# Screening of crystals of space group P2/m for minimum direct gap

For 13 crystals of space group P2/m, the question is which one reaches a minimum direct gap of 0.7 eV within 0.1 eV. One candidate after another is calculated with PBE+D3(BJ), using CP2K 2026.2. Known from earlier calculations, the formation energy of the candidates is as follows.

```
candidate  formation energy (eV/atom)
NaMgHBr2                        -1.22
AuBiH4O4                        -0.81
Ga4TeSe2S                       -0.56
MgInSe2I                        -0.66
GeSnS4                          -0.38
MgAlSe2I                        -0.72
NaMgHI2                         -0.95
NaMgHCl2                        -1.37
GaCuBr4                         -0.81
LiBiH4O4                        -1.17
SnPbI4                          -0.94
InAg7O4                         -0.08
AgBiH4O4                        -0.82
```

For crystals of space group P2/m, earlier results indicate that the minimum direct gap is mostly smaller where the formation energy is higher. This trend guides the choice.

First in line is MgAlSe2I. Its calculated minimum direct gap is 1.4 eV. Too high a result leads to Ga4TeSe2S, a candidate with a higher formation energy (-0.56 eV/atom). The calculation gives 0.7 eV. The result matches the target of 0.7 eV within the tolerance, so this is the crystal that was looked for.